The mean nearest-neighbour distance across crystals of space group P4/mmm and the search for a target value

The task is to find, among 8 crystals of space group P4/mmm, a crystal whose mean nearest-neighbour distance is 2.57 Å, within 0.02 Å. Each candidate is calculated in turn with PET-OMAD-S as implemented in UPET.

As a guide, the known values of the mean atomic mass are listed below for each candidate.

\begin{tabular}{lr}
\hline
candidate & mean atomic mass (u) \\
\hline
Hg2TeS & 140.2 \\
Ti2RuMo & 73.2 \\
TiTaVAl5 & 51.8 \\
TaNbAg2 & 122.4 \\
NaSc2AgTe4 & 91.4 \\
SrPbSe2 & 113.2 \\
V6Cu2CO & 46.1 \\
La6MgIn & 121.6 \\
\hline
\end{tabular}

The choice of the next candidate follows a tendency seen in earlier results for crystals of space group P4/mmm, where a higher mean atomic mass mostly goes with a larger mean nearest-neighbour distance.

1. For NaSc2AgTe4, the first candidate, the mean nearest-neighbour distance comes out as 2.92 Å.
2. The value exceeds the target, so we turn to a lower mean atomic mass and calculate TiTaVAl5 (51.8 u), which yields 2.71 Å.
3. The result lies above the target. Moving to a lower mean atomic mass, we calculate V6Cu2CO (mean atomic mass 46.1 u) and find 2.09 Å.

For the wanted crystal, the guiding rule and the computed results point to a mean atomic mass in the range from 46.1 u to 51.8 u. None of the candidates not yet tried lies within that range, and so the search stops after the three runs. The nearest value we obtained was 2.71 Å, for TiTaVAl5.